## Which of the crystals that contain gallium has the wanted Debye temperature

Question: which of 10 crystals that contain gallium has a Debye temperature of 368.3 K, within 8.0 K? We calculate the Debye temperature with r2SCAN in the unnamed plane-wave code, one candidate at a time. Known mean nearest-neighbour distances of the candidates, from earlier calculations:

| candidate | structure | mean nearest-neighbour distance (Å) |
|---|---|---|
| ZnGa2SiAs4 | I-42m | 2.3994 |
| GaAlSb2 | P3m1 | 2.6613 |
| Ga2InP3 | P6_3mc | 2.3924 |
| GaIn2P3 | P3m1 | 2.4558 |
| GaInAs2 | R3m | 2.5023 |
| ThGa | Cmcm | 2.8754 |
| Ga3InN4 | P-43m | 1.9851 |
| Ga2InCuO4 | P-6m2 | 1.9725 |
| Ga2AsP | P-4m2 | 2.3931 |
| GaIn2BiO6 | R3 | 2.0736 |

Earlier results for crystals that contain gallium show that those with a larger mean nearest-neighbour distance mostly have a lower Debye temperature. That guides the choice here.

Starting with GaInAs2, we get a Debye temperature of 287.1 K.

The result is below the target, so we move to a smaller mean nearest-neighbour distance. Ga2AsP has 2.3931 Å and gives 395.1 K.

A linear estimate puts the required mean nearest-neighbour distance at about 2.4202 Å. Among the remaining crystals ZnGa2SiAs4, at 2.3994 Å, is nearest. Its result is 364.9 K.

So this is the crystal we were looking for.